### Al3As2P (P3m1): finding the biaxial strain in the (0001) plane that gives the wanted volume per atom

I wanted the biaxial strain in the (0001) plane at which Al3As2P (P3m1) has a volume per atom of 22.254 Å³, to within 0.020 Å³. To find it, I ran PBE+D3(BJ) in CP2K. The only settings available for runs are -0.5, 0, +0.5 and +1 %.

Starting at 0 %, I get 21.933 Å³. The result so far is too low. Since stretching a crystal usually gives it more volume, I moved to +0.5 %, which gives 22.097 Å³.

By a straight line through the two latest results the target lies at about +0.98 %. At +1 %, the closest available, I get 22.262 Å³. This lies within the tolerance, which ends the search after three runs.

For reference, I have collected all of these runs below in the order I ran them.

| strain (%) | volume per atom (Å³) |
|---|---|
| 0 | 21.933 |
| 0.5 | 22.097 |
| 1 | 22.262 |